### A target minimum direct gap among crystals that contain gallium

The task: find one of 11 crystals that contain gallium whose minimum direct gap is 0.432 eV, within 0.040 eV. We calculate candidates one by one with PBEsol in Quantum ESPRESSO. Earlier work gives us the formation energy for all candidates. The table collects them.

```
candidate          formation energy (eV/atom)
Al4GaP5 (R3m)                           −0.54
AlGa5As2P4 (Cm)                         −0.40
Al2Ga2SbP3 (Pm)                         −0.37
Y2Al2Ga3N7 (R3m)                        −0.83
GaAlP2 (Pmc2_1)                         −0.48
AlGaAg6F12 (R-3m)                       −1.68
Sc4GaN5 (C2/m)                          −1.68
Al2GaIn2Sb5 (C2)                        −0.10
Al4Ga4SbP7 (Pm)                         −0.42
YAl2GaN4 (Pmm2)                         −1.02
GaB3P4 (P-43m)                          −0.22
```

We draw on earlier results for crystals that contain gallium. In these, a higher formation energy mostly means a smaller minimum direct gap. That steers the choice.

We start with YAl2GaN4. The result is 0.755 eV.

Above the target. Next comes Y2Al2Ga3N7, with a higher formation energy of −0.83 eV/atom. It gives 1.267 eV.

Here the guide does not hold. Y2Al2Ga3N7 moves away from the target, so the formation energy is not the whole story. We go on. We need a lower value, so we move to a higher formation energy. Al2GaIn2Sb5 has −0.10 eV/atom and gives 0.443 eV.

This is within the tolerance of the target, and the search stops after three runs.